Among 11 crystals that contain tin, the task is to identify a crystal whose effective electron mass equals 0.381 mₑ within 0.010 mₑ. Each candidate in turn is calculated with PBE in SIESTA. The geometries were taken from an earlier relaxation with PBEsol. For each candidate, the band gap is already known from earlier calculations. These values are listed below.

```
candidate	structure	band gap (eV)
SnCO4	C2/m	1.39
SnS2	Fd-3m	1.14
ZnCdGeSnO6	R3	1.52
HfSn2Pb3O9	Cmmm	2.51
Sr2HfSnO6	I4/m	4.16
GeSnO4	Cmmm	0.74
Hf2GeSnO8	Cmmm	1.83
Mg2SiSnN4	Pc	2.37
SnO2	Pbcn	1.10
CaHf4Zn2SnO12	Immm	3.63
HfSnPb2O6	P4/mmm	2.42
```

Earlier results suggest a useful rule for crystals that contain tin: where the band gap is larger, the effective electron mass is mostly larger as well. The search followed this rule in choosing candidates.

The first candidate is SnO2, and its effective electron mass comes out as 0.165 mₑ. The value falls short of the target, and the search therefore moves to a larger band gap. For HfSnPb2O6, with a band gap of 2.42 eV, the result is 0.292 mₑ. By a linear estimate from the last two runs, the target lies at a band gap of about 3.35 eV. The calculation for the nearest remaining candidate, CaHf4Zn2SnO12 with 3.63 eV, gives 0.758 mₑ. The last two results define a straight line that reaches the target at a band gap of about 2.65 eV. Of the candidates not yet calculated, HfSn2Pb3O9 (2.51 eV) is closest, and its result is 0.376 mₑ. This crystal is therefore the one that was sought, found after four runs.